### Searching calcium-doped crystals that contain oxygen for a given change in volume per atom

Which of 12 calcium-doped crystals that contain oxygen has a change in volume per atom of 3.64 %, within 0.20 %? The change in volume per atom is calculated with HSE06 in the unnamed code, one candidate at a time. From earlier calculations, the distance to the site's neighbours is known for every candidate:

```
candidate  crystal structure                      defect  mean distance to neighbours (Å)
LiO                 P6_3/mmc  Ca-doped, cell of 72 atoms                            2.260
SrSiO3      cubic perovskite  Ca-doped, cell of 40 atoms                            2.547
ScNbO4                  P2/c  Ca-doped, cell of 24 atoms                            2.329
BaO                NiAs type  Ca-doped, cell of 36 atoms                            2.548
Ba2Nb5O9              P4/mmm  Ca-doped, cell of 32 atoms                            2.880
LiNbO3                   R3c  Ca-doped, cell of 40 atoms                            2.377
ZrO2                  Pca2_1  Ca-doped, cell of 24 atoms                            2.374
Sr6TaO8                Fm-3m  Ca-doped, cell of 30 atoms                            2.473
SrLu2O4                 Cmcm  Ca-doped, cell of 28 atoms                            2.508
BaTiO3                   R3m  Ca-doped, cell of 45 atoms                            2.795
IrO2                P4_2/mnm  Ca-doped, cell of 24 atoms                            2.155
BaY2O4                spinel  Ca-doped, cell of 56 atoms                            2.320
```

In earlier results for calcium-doped crystals that contain oxygen, distance to the site's neighbours and change in volume per atom mostly move in opposite directions. A candidate with a larger distance to the site's neighbours is therefore expected to have a smaller change in volume per atom. First: Ca-doped LiNbO3. Result: 3.17 %. Since the value is too low, Ca-doped BaY2O4 is tried next for its smaller distance to the site's neighbours of 2.320 Å. It gives -1.27 %. Ca-doped BaY2O4 breaks the rule of thumb by moving away from the target. The distance to the site's neighbours is not the only factor. The search continues from here. Since the value is too low, Ca-doped IrO2 is tried next for its smaller distance to the site's neighbours of 2.155 Å. It gives 3.93 %. Too high. Next comes Ca-doped LiO, with a larger distance to the site's neighbours of 2.260 Å. Result: 3.59 %. This crystal meets the target of 3.64 %, and the search ends after four runs.